**Screening films with (11-20) faces that contain nitrogen for a target minimum direct gap**

Here we search 13 films with (11-20) faces that contain nitrogen for a minimum direct gap of 0.727 eV, allowing 0.090 eV either way. Every calculation is a PBE run in VASP, made for one candidate before moving on.

The table below gives the mean nearest-neighbour distance of each candidate, taken from earlier calculations.

```
candidate	crystal structure	film	mean nearest-neighbour distance (Å)
ScInN2(11-20)	R-3m	6.6 Å	2.134
GaInN2(11-20)	P3m1	10.2 Å	1.981
AlGaPN(11-20)	P3m1	5.3 Å	1.985
CaCN2(11-20)	R-3m	5.6 Å	1.516
ScAlN2(11-20)	P3m1	8.3 Å	1.913
Li4IN(11-20)	R-3m	3.9 Å	2.066
MgZrN2(11-20)	R-3m	8.0 Å	2.150
HgSnPN(11-20)	P3m1	3.9 Å	2.127
GaAl3N4(11-20)	P3m1	4.7 Å	1.843
In3SbAsN(11-20)	P3m1	6.3 Å	2.454
Al5Ga3B2N10(11-20)	–	8 Å, B at the surface	1.736
BN(11-20)	wurtzite	11.5 Å	1.523
MgSnN2(11-20)	P-6m2	3.7 Å	2.100
```

Earlier results for films with (11-20) faces that contain nitrogen show that those with a larger mean nearest-neighbour distance mostly have a smaller minimum direct gap. We use this to guide the choice. For the first candidate, AlGaPN(11-20), we obtain a minimum direct gap of 1.160 eV. The result is above the target. The next candidate should have a larger mean nearest-neighbour distance, and MgSnN2(11-20), at 2.100 Å, gives 0.740 eV. This crystal is therefore the one we wanted, found after two runs.